**Locating a prescribed elastic constant C44 within crystals of four elements**

The aim is to find, among 10 crystals of four elements, one with an elastic constant C44 of 42 GPa, within 2 GPa. Candidates are calculated one after the other with PBE in the unnamed code.

Previous calculations provide the following formation energy for the candidates.

```json
[
  {"candidate": "LuMnCoSi2 (I-4m2)", "formation energy (eV/atom)": -0.669},
  {"candidate": "LaTi2AgO6 (P4/mmm)", "formation energy (eV/atom)": -2.713},
  {"candidate": "Sc2Al3InN6 (P3m1)", "formation energy (eV/atom)": -1.110},
  {"candidate": "GaIn2As2P (P3m1)", "formation energy (eV/atom)": -0.250},
  {"candidate": "CuSnPF (P4/mmm)", "formation energy (eV/atom)": -0.662},
  {"candidate": "NaLaZr2O6 (P4/mmm)", "formation energy (eV/atom)": -3.135},
  {"candidate": "LiLaTi2O6 (P4/mmm)", "formation energy (eV/atom)": -2.998},
  {"candidate": "Al2GaTlSb4 (P-4m2)", "formation energy (eV/atom)": -0.075},
  {"candidate": "HfZnFe2O6 (R3)", "formation energy (eV/atom)": -1.865},
  {"candidate": "Cs2RbGe3I9 (P-3m1)", "formation energy (eV/atom)": -0.939}
]
```

Earlier results for crystals of four elements show that those with a higher formation energy mostly have a lower elastic constant C44. This guides the choice of candidates. First, LiLaTi2O6 is calculated. Result: 69 GPa. Above target, so the next candidate is HfZnFe2O6, with a higher formation energy of -1.865 eV/atom. It gives 41 GPa. The search ends with this crystal.